Calculations with PBE in VASP 6.6.1 serve to locate the strain along [100] under uniaxial stress at which W5Si7Ge3 (Fmm2) reaches a uniaxial stress of 3.58 GPa, within 0.80 GPa. Only the settings -2, -1, +1 and +2 % were available for the runs.

With the setting at -2 %, the first result is -8.88 GPa. So far the result is too low, and because more stretching needs more tensile stress, the search moves to -1 %. There the calculation gives -4.30 GPa. According to a straight line through the two latest runs, the target should be met near +0.7 %. The nearest setting, +1 %, gives 4.02 GPa. That result lies close enough to 3.58 GPa, so no further run is needed.